Choice of pressure for a target lattice parameter c in PtS (P4_2/mmc)

At what pressure does PtS (P4_2/mmc) have a lattice parameter c of 6.066 Å, to within 0.002 Å? I find out with calculations in Quantum ESPRESSO 7.5, using PBEsol. Calculations can be done at 0, 4, 8 and 16 GPa and at no other settings.

A first calculation at 8 GPa yields 6.080 Å.

Too high. To find the direction I need a second point, and at 0 GPa I obtain 6.066 Å.

This is within the tolerance, so I stop here.